A search is made among 9 crystals that contain aluminium for a Debye temperature of 277.3 K, within 20.0 K. One candidate at a time is calculated, with PBE in VASP.

The candidates and their mean nearest-neighbour distance, taken from earlier calculations:

<table>
<tr><th>candidate</th><th>mean nearest-neighbour distance (Å)</th></tr>
<tr><td>AlGaB2N4 (P3m1)</td><td>1.66</td></tr>
<tr><td>Al3GaSb4 (P-43m)</td><td>2.70</td></tr>
<tr><td>Al2InSb2As (Cm)</td><td>2.60</td></tr>
<tr><td>ScAlGa2N4 (P-42m)</td><td>1.96</td></tr>
<tr><td>AlBP2 (P3m1)</td><td>2.09</td></tr>
<tr><td>Al2AsP (P2_1/m)</td><td>2.40</td></tr>
<tr><td>Al3PN2 (Imm2)</td><td>1.99</td></tr>
<tr><td>Al4SbAs3 (Amm2)</td><td>2.51</td></tr>
<tr><td>Al4SbAs2P (P-42m)</td><td>2.47</td></tr>
</table>

The choice was guided by earlier results for crystals that contain aluminium: where the mean nearest-neighbour distance is larger, the Debye temperature is mostly lower. The first candidate is ScAlGa2N4, with a Debye temperature of 585.0 K. Too high. Next comes Al4SbAs2P, whose mean nearest-neighbour distance is larger (2.47 Å). Result: 375.4 K. The value lies above the target. A larger mean nearest-neighbour distance is therefore sought, and Al3GaSb4, at 2.70 Å, gives 273.1 K. With this, a crystal matching the target of 277.3 K is identified. The search ends here.